The pressure that gives In2CdGeO6 (P-6m2) a chosen mean nearest-neighbour distance

Calculations with MACE-MPA-0, run in MACE, were used to find the pressure that brings the mean nearest-neighbour distance of In2CdGeO6 (P-6m2) to 1.9991 Å, allowing a deviation of 0.0020 Å. Calculations for this entry are available only at 0, 5, 10 and 15 GPa.

At 0 GPa, the starting point, the calculation yields 2.0149 Å. Given that pressure usually brings the atoms closer together, a result that is too high calls for a move toward 10 GPa. The run there gives 1.9854 Å. Taking a straight line through the previous two runs, the target falls at about 5.4 GPa, and the closest setting that can be used, 5 GPa, produces 1.9995 Å. The result lies within the allowed deviation from the target, so the search ends after three runs.